We searched 14 crystals that contain zinc for one with a maximum atomic spin moment of 1.5 μB, to within 0.2 μB. Candidates were calculated one after the other with PBE+U in VASP.

From earlier calculations, the volume per atom of each candidate is known. We list these values here.

\begin{tabular}{lr}
\hline
candidate & volume per atom (Å³) \\
\hline
EuZn12Co (Fm-3c) & 16.2 \\
Gd2ZnPtO6 (P2\_1/c) & 12.3 \\
Ba3MnZnO6 (R-3c) & 15.3 \\
Eu2ZnB6O12 (R-3) & 11.2 \\
Zn3CdNi8O16 (P-4m2) & 10.6 \\
ZnCrCd3O6 (Cc) & 13.0 \\
Eu2ZnGa6Pb4 (I4/mmm) & 26.2 \\
ZnFe8Co3O16 (P-4m2) & 11.1 \\
MnZnSnO4 (Pnma) & 13.1 \\
Ta2Zn2CoO8 (C2/c) & 11.6 \\
Eu2Zn5Sb (Cmcm) & 22.4 \\
V3ZnCu2O8 (C2/m) & 11.0 \\
V3ZnAg4O8 (C2/m) & 12.9 \\
VZnFe4O8 (Imm2) & 11.2 \\
\hline
\end{tabular}

Among crystals that contain zinc, a larger volume per atom mostly goes with a larger maximum atomic spin moment, according to earlier results. This guides which candidate to try next.

The first candidate is Eu2Zn5Sb, whose maximum atomic spin moment comes out as 6.7 μB. Since the result is too high, we moved to a smaller volume per atom and calculated Eu2ZnB6O12 (11.2 Å³), obtaining 6.7 μB. Too high a value calls for a smaller volume per atom. The next candidate is Zn3CdNi8O16, at 10.6 Å³, and it gives 1.5 μB. That matches the target of 1.5 μB, so this is the crystal sought, found after three runs.